Search over biaxial strain in the (10-10) plane for a target strain normal to the plane in GaN (wurtzite)

Goal: find the biaxial strain in the (10-10) plane at which the strain normal to the plane of GaN (wurtzite) reaches -1.3 %, within 0.1 %. We run PBEsol calculations in VASP 6.6.1. The setup allows runs at -2, -1, +1 and +2 % and at no other settings.

We begin with -1 %, which yields 0.6 %. The value so far is too high. Since a crystal that is stretched in a plane usually gets thinner across it, the next run moves to +1 %, which gives -0.6 %. We fit a straight line to the last two runs, which hits the target near +2.2 %. The run at +2 %, closest to that, gives -1.2 %. That is within the tolerance. The search takes three runs in total.